Silver-doped crystals screened for a given change in volume per atom

Among 11 silver-doped crystals, we looked for a crystal with a change in volume per atom of 0.9 %, within 0.1 %. Each candidate was calculated separately with PBE in VASP. For each candidate, the distance to the site's neighbours was available from previous calculations. These values are listed here.

| candidate | crystal structure | defect | mean distance to neighbours (Å) |
|---|---|---|---|
| PdPt3Si4 | Pm | Ag-doped, cell of 32 atoms | 2.74 |
| SnPb5Se6 | P2/m | Ag-doped, cell of 24 atoms | 2.95 |
| AlMo3 | Pm-3n | Ag-doped, cell of 32 atoms | 2.81 |
| NaLi7O4 | P-43m | Ag-doped, cell of 48 atoms | 2.36 |
| CuAsS | Pnma | Ag-doped, cell of 24 atoms | 2.53 |
| CaZn2Sb2 | P-3m1 | Ag-doped, cell of 30 atoms | 3.10 |
| LaRu2Si2 | I4/mmm | Ag-doped, cell of 25 atoms | 2.54 |
| Cu2ZnSnSe4 | I-4 | Ag-doped, cell of 32 atoms | 2.62 |
| SrZrGa4Pd4 | P4mm | Ag-doped, cell of 30 atoms | 2.69 |
| K2MnTe2 | Ibam | Ag-doped, cell of 30 atoms | 2.87 |
| Rb2Mg2BiSb | P4mm | Ag-doped, cell of 24 atoms | 3.02 |

We used a trend seen in earlier results for silver-doped crystals: a larger distance to the site's neighbours mostly went with a smaller change in volume per atom.

We started with Ag-doped CaZn2Sb2, which gave −1.6 %. That was too low, so a crystal with a smaller distance to the site's neighbours came next: Ag-doped PdPt3Si4, whose distance to the site's neighbours was 2.74 Å. It gave 0.9 %. With this result close enough to 0.9 %, the search among the crystals was complete.